Calculations with GFN1-xTB in tblite 0.8.0 are used to answer one question: at which biaxial strain in the (0001) plane does Ga5As4P (R3m) reach a volume per atom of 23.665 Å³, within 0.050 Å³? Not every setting can be computed. The runs are limited to -1, 0, +1 and +2 %.

We start at −1 %. The result is 23.350 Å³. Here the result is too low. Since stretching a crystal usually gives it more volume, we can tell where to look rather than guess. The next run uses +1 %, and it yields 24.022 Å³.

A linear estimate from the last two runs puts the target at about −0.1 %. The closest setting we can use is 0 %, and it gives 23.686 Å³. That value is near enough to the target, so we stop after three runs.

Here are all the runs from this text, set out in order. The first row is the first run made.

| strain (%) | volume per atom (Å³) |
|---|---|
| −1 | 23.350 |
| 1 | 24.022 |
| 0 | 23.686 |